MnCdTe2 (R3m): finding the strain along [11-20] under uniaxial stress that gives the wanted band gap

For MnCdTe2 (R3m), which strain along [11-20] under uniaxial stress gives a band gap of 0.28 eV? A result within 0.01 eV counts. We find out with PBE in VASP 6.6.1. Pick from -2.25, -1.5, -0.75 and 0 %. Those are the only settings we can run.

First run: at 0 %, we get 0.40 eV. Since the first setting was at the end of the list and gave a value that is too high, the remaining settings all lie on one side. We take -1.5 %. The result is 0.32 eV. Draw a straight line through the last two results. It hits the target near -2.25 %. We run at -2.25 %, the closest setting we have, and get 0.28 eV. Good, that is within the tolerance. No more runs are needed.